Which of 10 crystals of space group I4/mmm has a Young's modulus of 277 GPa, within 8 GPa? The Young's modulus is calculated with PBEsol in Quantum ESPRESSO, one candidate at a time. Previous work has computed the volume per atom for each candidate. The table collects these values.

```
candidate  volume per atom (Å³)
Mg4ZnO5                     9.4
YRu2Ge2                    17.3
ScCu2Si2                   14.2
Sr2ZnN2                    18.5
Ca2PbN2                    17.0
CrN                         8.4
Ba2ZnN2                    21.9
Ca2ZnN2                    15.6
LaNi2Si2                   15.9
K2MgH4                     15.1
```

For crystals of space group I4/mmm, the volume per atom and the Young's modulus tend to move in opposite directions. Earlier results show that a larger volume per atom mostly means a lower Young's modulus. The search follows that hint.

We start with ScCu2Si2. The calculation gives 187 GPa. The result falls short. We turn to a crystal with a smaller volume per atom: Mg4ZnO5, at 9.4 Å³. Its result is 274 GPa. The result falls within the tolerance. This is the crystal the search set out to find.